In this part I wanted to find out which of 11 crystals of space group C2 has a minimum direct gap of 4.22 eV, within 0.10 eV. I calculated the minimum direct gap for one candidate at a time with PBEsol in GPAW. Before these calculations, I had relaxed the crystal structures with PBE. Since the mean atomic mass was already available for all candidates, I collected it in this table.

```
candidate    mean atomic mass (u)
SiSn2CO8                     33.8
ScGaN2                       35.7
Al3SbAs2O12                  30.3
ZrSi2O6                      27.0
ScAlSi2O7                    21.8
ZnGa4HgS8                    57.2
TiSi2O6                      22.2
NaGaP2S7                     34.5
TiSi2CO8                     20.3
HfSi2O6                      36.7
SiGe3S8                      41.9
```

My choice was guided by a trend in earlier results for crystals of space group C2: those with a higher mean atomic mass mostly have a smaller minimum direct gap.

My first calculation was for Al3SbAs2O12, with a result of 3.15 eV. To bring the result up, I went to TiSi2O6, which has a lower mean atomic mass (22.2 u). Its result was 4.20 eV. This crystal is the one I was looking for, so the search ended there.